### Locating the biaxial strain in the (0001) plane at which HfSiO4 (R-3m) attains a required strain normal to the plane

To identify the biaxial strain in the (0001) plane giving a strain normal to the plane of -0.83 % (tolerance 0.20 %) for HfSiO4 (R-3m), we performed PBE calculations in VASP 6.6.1 at several settings. Runs are available at -1.5, -0.75, +0.75 and +1.5 % and at no other settings.

We began at -0.75 %, which yields 0.89 %. Given that a crystal that is stretched in a plane usually gets thinner across it, and that the value found so far is too high, the search continues at +1.5 %. The result there is -1.76 %.

A linear estimate based on the last two points places the target near +0.71 %. We therefore ran at +0.75 %, the closest setting available, and obtained -0.88 %. This lies within the tolerance, and the search ends here.